Among 16 crystals that contain aluminium, the search looks for a density of 7.50 g/cm³, within 0.20 g/cm³. Each candidate is calculated in turn with PBE+D3(BJ) in VASP.

The mean atomic mass of each candidate is already known:

| candidate | mean atomic mass (u) |
|---|---|
| AlAu2 (I4/mmm) | 140.3 |
| Al2TeSe (P-6m2) | 65.1 |
| AlB3P2N2 (P2_1/m) | 18.7 |
| AlBiO3 (P3m1) | 56.8 |
| Al2B4AsN5 (P-3m1) | 20.2 |
| AlCuCl4 (P2/m) | 38.7 |
| AlAuSeS (Pmm2) | 83.7 |
| Al4Te2SeS (Cm) | 59.3 |
| Al8Te2Se5S (Pm) | 56.1 |
| Al4SeS3 (P3m1) | 35.4 |
| AlAuTeSe (Pmm2) | 107.6 |
| AlB5Sb6 (Amm2) | 67.6 |
| Al4C3 (R-3m) | 20.6 |
| AlB2P3 (P-3m1) | 23.6 |
| Al2S3 (P-3m1) | 30.0 |
| MgAl2S4 (R-3m) | 29.5 |

Guide for crystals that contain aluminium, from earlier results: a higher mean atomic mass mostly comes with a higher density.

Calculated first, Al4C3 has a density of 3.31 g/cm³. That is too low, so a crystal with a higher mean atomic mass is next: AlB5Sb6, at 67.6 u. It gives 4.86 g/cm³. Too low. Next comes AlAuTeSe, with a higher mean atomic mass of 107.6 u, giving 7.54 g/cm³. This crystal is the one looked for, found after three runs.